For BeSO4 (I-4), the volume per atom is to be brought to 10.752 Å³ within 0.060 Å³ by choosing the pressure. Runs use PET-MAD-S 1.6 in UPET 0.3.1. No setting other than 0, 1.5, 3 and 4.5 GPa can be run.

A first run is made at 0 GPa. It gives 11.648 Å³. 1.5 GPa is tried next because the value so far is too high and pressure lowers the volume per atom. The result is 11.155 Å³. Drawing a straight line through the last two results puts the target near 2.7 GPa. At 3 GPa, the nearest available, the value is 10.742 Å³. This lies close enough to the target of 10.752 Å³, and the search stops after three runs.